### Matching a target volume per atom within a set of crystals of space group I4/mmm

Using PBE in VASP, we look for a crystal with a volume per atom of 27.0 Å³, within 0.5 Å³, among 9 crystals of space group I4/mmm. The candidates are calculated one by one. Each candidate comes with a known mean atomic mass, shown in this table.

| candidate | mean atomic mass (u) |
|---|---|
| Sr2MgTe3 | 97.1 |
| Sc2SiF2 | 31.2 |
| Al3B2As | 29.6 |
| Be4S | 13.6 |
| HfAu2 | 190.8 |
| SnPb3S4 | 108.6 |
| Sc3Re | 80.3 |
| In3Sb | 116.6 |
| CoBr4 | 75.7 |

Earlier results for crystals of space group I4/mmm show that those with a higher mean atomic mass mostly have a larger volume per atom. We use this to guide the choice.

We start with Sc2SiF2. Its volume per atom is 14.4 Å³. We need a higher result, which points to a higher mean atomic mass. In3Sb, with 116.6 u, gives 28.1 Å³. A linear estimate gives a mean atomic mass of about 109.7 u for the target. The nearest remaining candidate is SnPb3S4 (108.6 u), which gives 26.6 Å³. That is close enough to the target of 27.0 Å³, so the search ends with this crystal after three runs.